The question for TiWCN (P3m1) is this: at which strain along [0001] under uniaxial stress does its volume per atom come to 10.16 Å³, within 0.01 Å³? Calculations with PET-OMat-S in UPET 0.3.1 will tell us. The only settings at which we can run the calculation are -3, -2, -1 and 0 %.

Our first run is made at -3 % and returns 10.09 Å³.

We know that stretching a crystal usually gives it more volume. With the current value too low, this points us toward -2 %, and the run there gives 10.16 Å³. Since this is within the tolerance of the target, the search ends at this point.